Question: at which strain along [001] under uniaxial stress does the minimum direct gap of BaLiAgGeSe4 (I-4) reach 1.22 eV, within 0.01 eV? We answer it with calculations using r2SCAN in the unnamed code. The available settings are 0, +1, +2 and +3 %. There are no runs at any other setting.

At 0 %, the result is 1.17 eV.

Too low at an extreme setting means the search can only move one way. The next run uses +1 % and returns 1.20 eV.

A straight line through the last two runs reaches the target at about +1.7 %. The nearest available setting is +2 %, which gives 1.23 eV.

This lies within the tolerance of the target, and the search is done.